We calculate the electron affinity of 12 sheets that contain tin one by one with r2SCAN+rVV10 in VASP 6.6.1 until one reaches 3.425 eV within 0.050 eV. These calculations start from structures that we relax beforehand with rev-vdW-DF2.

For each candidate, the band gap is already known from earlier calculations:

\begin{tabular}{lrr}
\hline
candidate & form & band gap (eV) \\
\hline
GeSnPCl & single layer & 1.28 \\
Ge3SnSe4 & 2 layers & 1.12 \\
ZrSn2Se6 & single layer & 0.55 \\
Sn2TeSe & 2 layers & 0.83 \\
SnSe & 3 layers & 1.00 \\
GeSnSeS & single layer & 0.84 \\
Sn2SeS & 2 layers & 0.93 \\
Sn2AsBr & 2 layers & 0.55 \\
HfSnO3 & 2 layers & 2.83 \\
SnO & 2 layers & 1.32 \\
Sn2BiSb3Te8 & single layer & 0.82 \\
SnBiSbTe4 & 2 layers & 0.56 \\
\hline
\end{tabular}

For sheets that contain tin, earlier results show that the electron affinity mostly falls as the band gap rises, with a larger band gap giving a smaller electron affinity. This steers the search.

The search begins with HfSnO3. Its electron affinity is 2.461 eV.

The last value lies below the target, so the next candidate needs a smaller band gap. We choose SnO (1.32 eV), which gives 3.457 eV.

The result identifies this crystal as the one sought, which completes the search.